The aim is to find the pressure at which PbTiO3 (P4mm) has a volume per atom of 11.3 Å³ to within 0.1 Å³. Each run is an LDA calculation in SIESTA 5.4.2. Only 0, 5, 10 and 15 GPa can be used as settings for the runs.

The search begins at 0 GPa, with a result of 12.0 Å³. The search moves to 5 GPa, because the value is too high and pressure lowers the volume per atom. The result there is 11.6 Å³. A linear estimate from the last two points gives about 8.7 GPa. The closest setting available, 10 GPa, gives 11.3 Å³. This meets the target within the tolerance, which ends the search.

The runs, in the order in which they were made:

| pressure (GPa) | volume per atom (Å³) |
|---|---|
| 0 | 12.0 |
| 5 | 11.6 |
| 10 | 11.3 |